Which share of In replaced by Ga gives Y2Sc2In3N7 (Imm2) a density of 6.073 g/cm³ within 0.040 g/cm³? Calculations with PET-OMat-S in UPET answer this. Runs are restricted to 0, 33.3, 66.7 and 100 %, with no intermediate settings possible.

The first run, at 100 %, gives 5.762 g/cm³. At the end of the range, the first run fell short of the target. That leaves the settings on one side only. With 66.7 %, the result is 6.001 g/cm³.

The last step went the right way but not far enough. Going further, to 33.3 %, gives 6.197 g/cm³. Between the neighbouring settings 33.3 % and 66.7 %, the result crosses 6.073 g/cm³, but neither setting lands within the tolerance. The nearest result is 6.001 g/cm³, at 66.7 %. Interpolating linearly between the two gives about 54 % for the target.

All runs described above are listed below in the order they were made.

```
share replaced (%)  density (g/cm³)
100                           5.762
66.7                          6.001
33.3                          6.197
```